### Adjustment of biaxial strain in the (001) plane for a prescribed volume per atom of Be2C (antifluorite)

At which biaxial strain in the (001) plane does the volume per atom of Be2C (antifluorite) reach 6.74 Å³, within 0.02 Å³? This is determined by calculations with PBE in GPAW 26.7.0. No settings other than -1.6, -0.8, 0, +0.8 and +1.6 % were considered in the calculations.

First, a run at 0 % is performed, giving 6.84 Å³.

The next run used −1.6 %, which gave 6.63 Å³. This setting was chosen on the side indicated by physics, since stretching a crystal usually gives it more volume and the preceding value was too high.

A straight line through the last two runs reaches the target at about −0.76 %. The nearest available setting is −0.8 %, which gives 6.73 Å³.

The deviation from the target is within the tolerance. The search was therefore closed.